We look for the strain along [110] under uniaxial stress that brings the volume per atom of In3CuAs2Se2 (P-4m2) to 26.349 Å³ (tolerance 0.020 Å³), using PBEsol in VASP 6.6.1. Runs are possible only at -3, -1.5, 0, +1.5 and +3 %.

The first try uses −1.5 % and yields 26.093 Å³.
The value so far is too low. Since stretching a crystal usually gives it more volume, the next run uses +1.5 %. It gives 26.256 Å³.
A straight line through the last two runs reaches the target near +3.2 %. The nearest available setting is +3 %, which gives 26.345 Å³.
The result is close enough to the target of 26.349 Å³. The search stops here.